**Finding the biaxial strain in the (001) plane that gives Ir (fcc) a chosen mean nearest-neighbour distance**

In this part I wanted to find out at which biaxial strain in the (001) plane the mean nearest-neighbour distance of Ir (fcc) reaches 2.7475 Å, within 0.0020 Å. To answer this I ran calculations with PET-OMat-S in UPET. The settings available to me were -3, -1.5, 0, +1.5 and +3 %, and no others.

At +1.5 %, where I began, the value came out as 2.7428 Å.

Because stretching a crystal usually moves its atoms apart, and my value was too low, I tried +3 % next and obtained 2.7488 Å.

That is close enough to the target of 2.7475 Å, and the search ended after two runs.

Between the runs, the value should pass exactly 2.7475 Å at about +2.67 %, according to an interpolation.